# A beginner's guide to choosing among crystals that contain selenium by bulk modulus

Here we search 14 crystals that contain selenium for one with a bulk modulus of 58 GPa, with a tolerance of 2 GPa. Each step is a PET-OMat-S calculation in UPET for a single candidate.

Before we start, it helps to look at the volume per atom of each candidate, which is known from earlier calculations.

```
candidate     structure  volume per atom (Å³)
Cs3K3ZnSe4       P6_3mc                37.756
Mg4CdSe4S          Imm2                26.752
Zn2Pb3Se2S3          Cm                28.150
Mg3ZnSe3S           R3m                25.136
K3BaSe2Cl        P4/mmm                40.290
Zn3SeS2            Imm2                21.283
MgHg4Te2Se3         R3m                32.473
Sn2Pb2Te3Se      I4/mmm                33.068
Cd2HgSeS2          Imm2                27.627
Cd2Hg2TeSeS2       Amm2                29.923
TeSeO2           P4/mmm                21.846
InCuSe2            Ima2                25.340
Fe5CoSe6          P-3m1                16.436
BaAg2Se2         I4/mmm                25.611
```

Earlier results for crystals that contain selenium show that those with a larger volume per atom mostly have a lower bulk modulus. We can use this to guide our choice. To begin, we take Mg3ZnSe3S, which gives 49 GPa. We are below the target, so we go to TeSeO2, whose volume per atom of 21.846 Å³ is smaller. This gives 57 GPa. This lies within the tolerance, so the search ends with this crystal.